For BaF2 (Pnma), the thickness of a film with (001) faces that gives a mean nearest-neighbour distance of 2.5504 Å, within 0.0030 Å, is sought here with PBE in the unnamed code. Calculations can be carried out only at the following settings: 4, 8, 12 and 16 Å.

At 16 Å, the first run gives 2.6103 Å. With the first run at the end of the available range and its result too high, all remaining candidates lie on one side. 12 Å is tried next and gives 2.5989 Å. A run further on, at 8 Å, follows because the last step went the right way but stopped short. It gives 2.5755 Å. The last step went the right way but not far enough, so the next run is at 4 Å, further on. It gives 2.5504 Å. That result lies within the tolerance, so the search stops here after four runs.